Finding the biaxial strain in the (001) plane that gives Ga4Sb2AsP (Cm) a desired minimum direct gap

Calculations with SCAN in GPAW are used to determine the biaxial strain in the (001) plane at which Ga4Sb2AsP (Cm) reaches a minimum direct gap of 0.43 eV, allowing a deviation of 0.01 eV. The geometries were not relaxed anew here, but taken from an earlier relaxation with PBEsol. Calculations are available only at -1.6, -0.8, 0, +0.8 and +1.6 %, so the answer can be given only in terms of these settings.

At +0.8 %, the initial run produces 0.36 eV. Since the result is too low and the direction of change is not yet known, a second run is carried out at -0.8 %, which yields 0.43 eV. With this value inside the tolerance, the search is complete, having taken two runs in total.